We want to know at which biaxial strain in the (001) plane the volume per atom of Cu2ZnSnS4 (I-4) comes to 20.739 Å³, allowing 0.030 Å³ either way. HSE06 calculations in the unnamed code will tell us. The settings you can choose from are 0, +1.2, +2.4 and +3.6 %, and nothing in between can be run.

Our first run is at +1.2 %. The result is 20.406 Å³. We move to +3.6 %, since the value so far is too low and stretching a crystal usually gives it more volume. This run gives 20.754 Å³.

This is within the tolerance, so the search ends here. For exactly 20.739 Å³, interpolating between the runs gives a setting of about +3.50 %.